The aim is to find the biaxial strain in the (110) plane at which Si (diamond) has a maximum zone-centre phonon frequency without LO shift of 483 cm⁻¹, within 1 cm⁻¹. Method: spline MEAM in LAMMPS. The available settings are -1.6, -0.8, 0, +0.8 and +1.6 %, and no others can be run.

A run at 0 % yields 492 cm⁻¹. That is too high, and one run does not show which way to go. A second run at +0.8 % gives 487 cm⁻¹. The last two results, joined by a straight line, hit the target at about +1.44 %. A run at +1.6 %, the nearest setting, gives 483 cm⁻¹. This meets the target of 483 cm⁻¹ within the tolerance, and the search ends after three runs.